Here the task is to find, among 12 crystals that contain gadolinium, a crystal whose maximum atomic spin moment is 6.885 μB, with a tolerance of 0.010 μB. Each candidate is calculated separately with PBE, running the unnamed code.

The table below lists the mean nearest-neighbour distance of every candidate, taken from earlier calculations.

| candidate | mean nearest-neighbour distance (Å) |
|---|---|
| NdGdV2O6 (P4/mmm) | 2.08 |
| GdYV2O8 (I-4m2) | 1.82 |
| KGdRu2S6 (P4/mmm) | 2.49 |
| GdErV2O8 (I-4m2) | 1.82 |
| GdPtBi (half-Heusler) | 2.94 |
| LaGdV2O8 (I-4m2) | 1.84 |
| LaGd3S6 (P3m1) | 2.79 |
| GdPd2P2 (I4/mmm) | 2.50 |
| GdLuO3 (Pnma) | 2.22 |
| EuGd2O3 (Imm2) | 2.31 |
| LaGdGe2Sn2 (I-4m2) | 2.87 |
| Gd2O3 (P-3m1) | 2.32 |

I rely on a pattern seen earlier for crystals that contain gadolinium: those with a larger mean nearest-neighbour distance mostly show a larger maximum atomic spin moment.

1. I start with GdLuO3, whose maximum atomic spin moment comes out at 6.783 μB.
2. The value falls short, so I look for a larger mean nearest-neighbour distance and pick GdPd2P2, at 2.50 Å. Its result is 6.898 μB.
3. A straight line through the last two results puts the target at a mean nearest-neighbour distance of about 2.47 Å. Of the crystals left, KGdRu2S6 comes nearest, at 2.49 Å, and it gives 6.893 μB.

That is within the tolerance, so this is the crystal I was looking for.